The aim here is to find the share of Sb replaced by Bi at which Li3Sb (Fm-3m) has a lattice parameter b of 4.700 Å, give or take 0.006 Å. Each run uses PBEsol in VASP 6.6.1. For this, the options are 0, 33.3, 66.7 and 100 %, with nothing outside that list.

First up is 0 %, giving 4.593 Å.

Run one used an extreme setting, and its value was too low. That leaves settings on one side only, and 33.3 % comes next, giving 4.628 Å.

The result moved toward the target without reaching it, so 100 % comes next. It gives 4.703 Å.

That falls within tolerance, which finishes the search in three runs.